**Strain along [100] under uniaxial stress and the volume per atom of Rb2ClF (Pma2)**

This section asks one question. What strain along [100] under uniaxial stress gives Rb2ClF (Pma2) a volume per atom of 32.855 Å³, within 0.010 Å³? Runs with PBE in GPAW settle it. Only the settings -1.5, -1, -0.5 and 0 % are available for runs.

First, a run at 0 %. It gives 33.051 Å³. A value that is too high calls for a change of setting. Since stretching a crystal usually gives it more volume, the change went toward −0.5 %. This gave 32.963 Å³.

Drawing a straight line through the last two results gives about −1.11 %. The run at −1 %, the nearest setting, yields 32.851 Å³. This matches the target within the tolerance, so the search ends after three runs.